This section identifies a crystal among 11 indium-doped crystals whose substitution energy equals 0.18 eV within 0.03 eV. Each candidate is calculated in turn with PBEsol in GPAW 26.7.0.

For each candidate, the change in volume per atom is known from earlier calculations, as the following table shows.

| candidate | crystal structure | defect | change in volume (%) |
|---|---|---|---|
| Al2CdS4 | spinel | In-doped, cell of 28 atoms | 2.11 |
| GaBi | zinc blende | In-doped, cell of 32 atoms | 1.09 |
| Si3Ge5 | Cm | In-doped, cell of 32 atoms | 1.67 |
| Ti3GeC2 | P6_3/mmc | In-doped, cell of 48 atoms | 1.12 |
| KCd13 | Fm-3c | In-doped, cell of 28 atoms | 0.52 |
| CdGeP2 | I-42d | In-doped, cell of 32 atoms | 1.12 |
| ZnCd3Se4 | P3m1 | In-doped, cell of 32 atoms | 1.16 |
| Si3Ge4Sn | R3m | In-doped, cell of 32 atoms | -0.33 |
| CdSnSe2 | P4/mmm | In-doped, cell of 32 atoms | 0.67 |
| SiPbC2 | P-4m2 | In-doped, cell of 32 atoms | -0.64 |
| Ba3SrSi8 | C2/m | In-doped, cell of 36 atoms | 1.57 |

We select candidates using earlier results for indium-doped crystals, in which a larger change in volume per atom mostly accompanies a higher substitution energy.

Our first calculation, for In-doped CdGeP2, gives 0.61 eV.

The result lies above the target, which points to In-doped KCd13 with its smaller change in volume per atom of 0.52 %. It yields 0.32 eV.

The value exceeds the target. We therefore choose In-doped Si3Ge4Sn, whose change in volume per atom is smaller at -0.33 %, and obtain 0.17 eV.

This makes it the crystal sought, and the search stops here.